Target surface energy within films that contain magnesium

Using SevenNet-0 in SevenNet 0.13.0, candidates from 10 films that contain magnesium are calculated in turn to find a surface energy of 1.023 J/m², within 0.060 J/m². Known mean nearest-neighbour distance of the candidates, taken from earlier calculations:

```
candidate          crystal structure    film  mean nearest-neighbour distance (Å)
MgZnCd3Te5(11-20)                R3m   4.5 Å                               2.7243
MgGeN2(11-20)                   P3m1   9.6 Å                               1.8696
MgAl(10-10)                     R-3m  10.5 Å                               2.8417
MgO(10-10)                  wurtzite  14.3 Å                               1.9537
BaMg2Pb2(100)                 P4/nmm   9.9 Å                               3.0753
La2MgTiO6(010)                P2_1/c   8.5 Å                               2.0349
MgZn4O5(100)                    C2/m  13.0 Å                               2.0365
MgB2(11-20)                   P6/mmm  10.6 Å                               1.9572
MgCO3(110)                      Pnma   7.0 Å                               1.4365
Mg2Cd3Te5(11-20)                 R3m   9.2 Å                               2.7869
```

For films that contain magnesium, earlier calculations found a lower surface energy mostly where the mean nearest-neighbour distance is larger. The next candidate is picked on that basis.

1. First candidate: MgAl(10-10), with a surface energy of 0.545 J/m².
2. To raise the result, the next crystal has a smaller mean nearest-neighbour distance: MgZnCd3Te5(11-20), at 2.7243 Å. Its calculation gives 0.147 J/m².
3. Against the rule of thumb, MgZnCd3Te5(11-20) moved the result away from the target. So the mean nearest-neighbour distance is not the only factor. Searching on. To raise the result, the next crystal has a smaller mean nearest-neighbour distance: La2MgTiO6(010), at 2.0349 Å. Its calculation gives 0.968 J/m².

Found after three runs: this crystal is within the tolerance of the target value.